At what pressure does the maximum zone-centre phonon frequency without LO shift of ZnCdTe2 (P3m1) reach 225.73 cm⁻¹, within 1.00 cm⁻¹? Calculations with bond-order in LAMMPS were used to find out. Calculations are available only at the following settings: 0, 1.5, 3 and 6 GPa.

A first calculation at 1.5 GPa yields 233.74 cm⁻¹. The value is above the target. With only one point the direction is not yet known, so we tried 6 GPa next and got 255.30 cm⁻¹.

A straight-line estimate through the last two runs lands at about -0.2 GPa. Since 0 GPa is the nearest available setting, that was run next, giving 225.32 cm⁻¹. That meets the target within the tolerance, which ends the search after three runs.